At which pressure does the lattice parameter a of Ga2TeS (P4/mmm) come to 3.9027 Å? The tolerance is 0.0040 Å. To answer this, I ran PBEsol calculations in VASP 6.6.1. Results can be computed for 0, 1, 2, 3 and 4 GPa, but not for any other setting.

The first calculation is at 0 GPa. The result is 3.9116 Å. So far the result is too high. Since pressure usually shortens the lattice parameters, the next setting should be 1 GPa. The run with 1 GPa gives 3.8927 Å. No setting meets the target of 3.9027 Å. It falls between the results for 0 GPa and 1 GPa, which are neighbours. Both results miss the tolerance. The best choice is 0 GPa, which gives 3.9116 Å. Linear interpolation puts the target at about 0.5 GPa.